### Search among films that contain scandium for a target minimum direct gap

A search was made among 11 films that contain scandium for a minimum direct gap of 1.7 eV, within 0.1 eV, with each candidate calculated in turn using PBE in CP2K 2026.2.

Earlier calculations had already provided the mean nearest-neighbour distance for each candidate, as shown below.

| candidate | crystal structure | film | mean nearest-neighbour distance (Å) |
|---|---|---|---|
| ScCuS2(11-20) | P3m1 | 9.3 Å | 2.33 |
| ScAlGaN3(010) | Imm2 | 4.4 Å | 2.08 |
| Sc2Al5N7(110) | – | 11 Å, Sc at the surface | 1.91 |
| LaLu2ScO6(11-20) | – | 8 Å, Sc at the surface | 2.10 |
| Sc2AlN3(001) | Immm | 9.2 Å | 2.06 |
| ScN(001) | rock salt | 6.8 Å | 2.20 |
| ScAlO3(001) | Pnma | 5.0 Å | 1.89 |
| Sc4InN5(010) | Immm | 4.6 Å | 2.17 |
| ScTaO4(100) | Cmmm | 13.4 Å | 1.92 |
| ScGaO3(100) | C2/m | 12.7 Å | 1.91 |
| ScGaIn2N4(010) | – | 9 Å, Ga at the surface | 2.23 |

Earlier work on films that contain scandium had shown a general tendency for a larger mean nearest-neighbour distance to accompany a smaller minimum direct gap, and the search followed this tendency.

1. Starting with ScN(001), the calculation gave 0.2 eV.
2. As the value fell short of the target, the next candidate was Sc2AlN3(001), whose mean nearest-neighbour distance was smaller at 2.06 Å. The result was 1.0 eV.
3. A linear estimate based on the last two results gave a mean nearest-neighbour distance of about 1.94 Å. The candidate ScTaO4(100), with 1.92 Å, was closest and resulted in 1.7 eV.

This crystal matched the target of 1.7 eV, and the search ended after three runs.